The question was which biaxial strain in the (0001) plane brings the density of Ti (hcp) to 4.43 g/cm³, give or take 0.01 g/cm³. I answered it with MEAM runs in LAMMPS. Keep in mind that the settings are limited to 0, +0.8, +1.6 and +2.4 %.

I started at 0 %. That gave 4.51 g/cm³. The value is too high. From physics, stretching a crystal usually lowers its density. So the next run uses +1.6 %. The result is 4.43 g/cm³. This lies within the tolerance of the target. The search took two runs.